### Biaxial strain in its plane as a means to set the minimum optical phonon frequency of MoTeSe (single layer)

This search seeks the biaxial strain in its plane at which the minimum optical phonon frequency of MoTeSe (single layer) equals 125.38 cm⁻¹ within 0.40 cm⁻¹, computed with MACE-MPA-0 in MACE. Calculations are available only at 0, +1.2, +2.4 and +4.8 %.

The run at 0 % returns 128.40 cm⁻¹.

The opening run at an extreme setting came out too high, which leaves settings on one side only. At +1.2 %, the value is 126.27 cm⁻¹.

Continuing beyond the last setting to +4.8 % gives 119.32 cm⁻¹.

The target lies between the results at +1.2 % and +4.8 %, so +2.4 % is tried next. It gives 124.34 cm⁻¹.

No setting meets the target of 125.38 cm⁻¹. It lies between the results for the neighbours +1.2 % and +2.4 %, both outside tolerance. +1.2 % comes closest, at 126.27 cm⁻¹, and a straight line between the two gives about +1.8 %.